**Finding the strain along [100] under uniaxial stress at which TiPd (Pmma) reaches a target Fermi velocity**

Here the task is to tune the strain along [100] under uniaxial stress until the Fermi velocity of TiPd (Pmma) is 2.826 ×10⁵ m/s, within 0.010 ×10⁵ m/s. The runs are done with PBEsol in the unnamed code. In this exercise, calculations are limited to -3.6, -2.4, -1.2 and 0 %.

The calculation at -1.2 % comes out at 2.913 ×10⁵ m/s. We are above the target. To find out which direction helps, we run at -3.6 % as well, which gives 2.786 ×10⁵ m/s. Drawing a straight line through the last two results, we expect the target at about -2.8 %. We run at the closest available setting, -2.4 %, and get 2.856 ×10⁵ m/s. The search ends without a match. The target of 2.826 ×10⁵ m/s lies between the results for -3.6 % and -2.4 %, which are neighbours among the available settings, and both miss the tolerance. Of the two, -2.4 % comes closest with 2.856 ×10⁵ m/s. Drawing a straight line between them puts the target at about -2.9 %.